I ask which of 11 crystals of space group Pmm2 has a minimum direct gap of 2.49 eV, within 0.10 eV, and calculate the minimum direct gap for one candidate at a time with PBE0@PBE in GPAW 26.7.0. The structures used here had been relaxed beforehand with PBEsol, not with the method of the calculations themselves.

Each candidate's mean atomic mass is given below. These values are known before the search starts.

| candidate | mean atomic mass (u) |
|---|---|
| Be2Cd4Te5Se | 99 |
| AlGa3P4 | 45 |
| LiInSn2O6 | 46 |
| ZrHf3Se8 | 105 |
| Al4As3P | 45 |
| TaNbS5 | 62 |
| GaInAsP | 73 |
| LaNbPb2O6 | 74 |
| Sr2ZrHfO6 | 54 |
| MgZnO2 | 30 |
| ZrHfTeO3 | 74 |

For crystals of space group Pmm2, earlier results show that a smaller minimum direct gap mostly comes with a higher mean atomic mass. This guides my choice among the candidates. I start with LaNbPb2O6 and obtain 3.84 eV. That is too high, so I turn to a crystal with a higher mean atomic mass: Be2Cd4Te5Se, whose mean atomic mass is 99 u. It gives 2.46 eV. This crystal meets the target of 2.49 eV, so the search ends here.